Pressure required for a given volume per atom of CoRuSi2 (P4mm)

Calculations with PET-MAD-S 1.6 in UPET 0.3.1 determine which pressure brings the volume per atom of CoRuSi2 (P4mm) to 11.46 Å³, within 0.03 Å³. For this search, runs are limited to 0, 3, 6, 9 and 12 GPa.

Run 1 is made at 0 GPa. Result: 11.98 Å³. With the result too high, the search turns to the side indicated by physics: pressure lowers the volume per atom. Accordingly, 6 GPa is run next and returns 11.65 Å³.

By a linear estimate through the last two points, the target lies at about 9.5 GPa. The next run uses 9 GPa and yields 11.51 Å³. The value approached the target but did not reach it. The next setting, 12 GPa, lies further on and gives 11.37 Å³. The search stops here without success. 11.46 Å³ falls between the results for 9 GPa and 12 GPa, which are adjacent settings, and neither comes within the tolerance. The nearest value, 11.51 Å³, belongs to 9 GPa. Interpolating linearly gives about 10.1 GPa for the target.